Which of 8 crystals of space group P3m1 that contain nitrogen has a band gap of 1.33 eV, within 0.05 eV? The candidates were calculated one at a time with LDA in Quantum ESPRESSO 7.5 to answer this. The calculations start from structures that had already been relaxed with PBE.

For every candidate, the table below gives the mean atomic mass, which was known beforehand.

```
candidate,mean atomic mass (u)
B3Sb2N,48.3
In2PN,68.7
ZrTaNb4N6,60.7
ScGaInN3,45.3
AlB5N6,13.8
AlGaInN3,42.3
B3P2N,18.1
B3As2N,32.7
```

Among crystals of space group P3m1 that contain nitrogen, a higher mean atomic mass has mostly gone along with a smaller band gap in earlier results, which served as a guide in this search.

1. The search begins with In2PN, which gives a band gap of 0.00 eV.
2. The value is too low, which points to a crystal with a lower mean atomic mass, and ScGaInN3, whose mean atomic mass is 45.3 u, yields 1.36 eV.

That matches 1.33 eV within the tolerance, so this crystal is the one being looked for.